**Finding the pressure at which BaLa3Sb3S (P-6m2) attains a chosen lattice parameter a**

Using PET-OMat-S in UPET 0.3.1, I searched for the pressure at which the calculated lattice parameter a of BaLa3Sb3S (P-6m2) equals 5.3922 Å to within 0.0100 Å. Calculations can be carried out only at the following settings: 0, 1.5, 3 and 6 GPa.

The first run, at 1.5 GPa, gave 5.4467 Å.

The value obtained so far was too high. Since pressure usually shortens the lattice parameters, I chose 6 GPa as the next setting, which gave 5.2927 Å.

A straight line through the last two runs reaches the target at about 3.1 GPa. The nearest available setting is 3 GPa, which gave 5.3889 Å.

This lies within the tolerance around the target of 5.3922 Å, so I ended the search after three runs.